## Tuning the strain normal to the plane of CaZnAg (C2/m) by biaxial strain in the (001) plane

This brief looks for the biaxial strain in the (001) plane at which CaZnAg (C2/m) has a strain normal to the plane of −0.636 %, to within 0.200 %. The calculations use PBEsol and are run with GPAW. For reference, the available settings are -1.5, -0.75, +0.75 and +1.5 %, and no others.

The first run, at −1.5 %, gives 1.697 %. So far the result is too high, and a crystal that is stretched in a plane usually gets thinner across it. The search therefore continues with −0.75 %, and the value becomes 0.820 %. A straight line through the last two runs reaches the target at about +0.50 %. The nearest available setting is +0.75 %, which gives −0.762 %. That is close enough to the target of −0.636 %, and the search stops here.